Target volume per atom for Al2AsP (P3m1): search over biaxial strain in the (0001) plane

The aim is to find the biaxial strain in the (0001) plane at which Al2AsP (P3m1) has a volume per atom of 23.0 Å³, to within 0.1 Å³. Calculations use PBE in Quantum ESPRESSO. Only the settings 0, +1.2, +2.4 and +3.6 % can be computed, and the search is restricted to them.

Starting from 0 %, the calculation returns 22.2 Å³. The value so far is too low. Since stretching a crystal usually gives it more volume, the next run moves to +2.4 %. It gives 23.0 Å³. With this, the target is met and the search is complete.